Target: a lattice parameter c of 38.21 Å for Y2Sc2AlN5 (R3m), within 0.05 Å. The pressure is varied, and each run is calculated with PBEsol in VASP 6.6.1. Results can be obtained for 0, 5, 10, 15 and 20 GPa, but not for intermediate or other settings.

The first run, at 0 GPa, gives 39.28 Å. As the value is too high and pressure usually shortens the lattice parameters, the next run uses 5 GPa. The result is 38.98 Å. A linear estimate from the last two runs gives about 17.8 GPa. The closest setting available is 20 GPa, which yields 38.22 Å. This satisfies the target within tolerance, and the search ends.